Task: find the biaxial strain in the (10-10) plane at which the mean nearest-neighbour distance of Co2PdSi6 (P-3m1) reaches 2.256 Å, within 0.002 Å. Calculations with PET-OMAD-S in UPET 0.3.1 answer this. Runs are possible only at -4.5, -3, -1.5 and 0 %.

The search begins at -3 %, with a result of 2.264 Å.

Stretching a crystal usually moves its atoms apart. As the value is too high, -4.5 % is the next setting to try. It gives 2.255 Å.

The result lies within the tolerance, and no further runs are needed.